### Screening crystals that contain aluminium for a target degree of spin polarisation near the Fermi level

The goal is a degree of spin polarisation near the Fermi level of 21.3 %, with a tolerance of 2.0 %. We go through 11 crystals that contain aluminium one at a time and calculate the degree of spin polarisation near the Fermi level with PBE in Quantum ESPRESSO.

The following table lists the mean nearest-neighbour distance for each candidate, taken from earlier calculations.

```json
[
  {"candidate": "MnAl3Ni4", "structure": "Im-3m", "mean nearest-neighbour distance (Å)": 2.51},
  {"candidate": "MnAlRu6", "structure": "P4/mmm", "mean nearest-neighbour distance (Å)": 2.65},
  {"candidate": "AlInCuO4", "structure": "R3m", "mean nearest-neighbour distance (Å)": 1.96},
  {"candidate": "Al2CoRh", "structure": "P4/mmm", "mean nearest-neighbour distance (Å)": 2.52},
  {"candidate": "Al4CoNi2Pt", "structure": "I4/mmm", "mean nearest-neighbour distance (Å)": 2.55},
  {"candidate": "Al2Co2Pt", "structure": "I4/mmm", "mean nearest-neighbour distance (Å)": 2.52},
  {"candidate": "RbAlCuN2", "structure": "P-4m2", "mean nearest-neighbour distance (Å)": 2.20},
  {"candidate": "MnZnAlCu", "structure": "P4mm", "mean nearest-neighbour distance (Å)": 2.60},
  {"candidate": "AlCo2Ni", "structure": "P-6m2", "mean nearest-neighbour distance (Å)": 2.48},
  {"candidate": "Mn2AlW", "structure": "Heusler", "mean nearest-neighbour distance (Å)": 2.55},
  {"candidate": "AlCoCu2", "structure": "R3m", "mean nearest-neighbour distance (Å)": 2.52}
]
```

For crystals that contain aluminium, earlier results indicate that the mean nearest-neighbour distance and the degree of spin polarisation near the Fermi level mostly move in opposite directions. The search therefore picks candidates by their mean nearest-neighbour distance.

We start with AlCoCu2, which gives 47.7 %. To bring the result down toward the target, we choose a larger mean nearest-neighbour distance: MnAlRu6 with 2.65 Å, giving 7.2 %. Joining the last two results by a straight line gives a mean nearest-neighbour distance of roughly 2.60 Å. We take MnZnAlCu (2.60 Å), the nearest candidate left, and obtain 19.1 %. Since the value is too low, the next choice is Al4CoNi2Pt, with a smaller mean nearest-neighbour distance of 2.55 Å. The calculation returns 21.5 %. This crystal is the one the search looks for, so the search ends here.